# Finding a crystal with a wanted effective hole mass among crystals of space group R3m

An effective hole mass of 0.45 mₑ, within 0.08 mₑ, is wanted from one of 10 crystals of space group R3m. Calculations with SCAN in VASP 6.6.1 test the candidates one after another. The geometries come from an earlier relaxation with PBEsol. The table below shows the band gap of each candidate, as found in earlier calculations.

| candidate | band gap (eV) |
|---|---|
| Zn4CdS5 | 2.1 |
| Y2ScAlN4 | 0.6 |
| ZnAlInO4 | 2.3 |
| HfSnPb2O6 | 3.4 |
| AlBAsN | 0.6 |
| Al2Ga5As6P | 1.1 |
| ZnGaTlO4 | 0.7 |
| MgZn4Te2Se3 | 1.2 |
| AlInCdO4 | 1.5 |
| Zn3Cd2SeS4 | 1.3 |

A guide for crystals of space group R3m: when the band gap is larger, the effective hole mass is mostly larger. Earlier results show this.

1. The first calculation, for MgZn4Te2Se3, gives an effective hole mass of 0.27 mₑ.
2. This lies below the target. We move to a larger band gap and pick Zn3Cd2SeS4 (1.3 eV). It gives 0.43 mₑ.

This crystal fits. No further candidate is needed.